Target: a mean nearest-neighbour distance of 2.4277 Å for Ni (hcp), within 0.0020 Å. Calculations with PET-OMat-S in UPET 0.3.1 search over thickness of a film with (10-10) faces. The search is limited to runs at 4.3, 8.6, 12.9 and 17.2 Å.

A first calculation at 4.3 Å yields 2.4055 Å. The first run sat at the edge of the settings and fell short. Only one side is left to try. 8.6 Å comes next and yields 2.4271 Å. The result lies within tolerance, and the search is complete after two runs.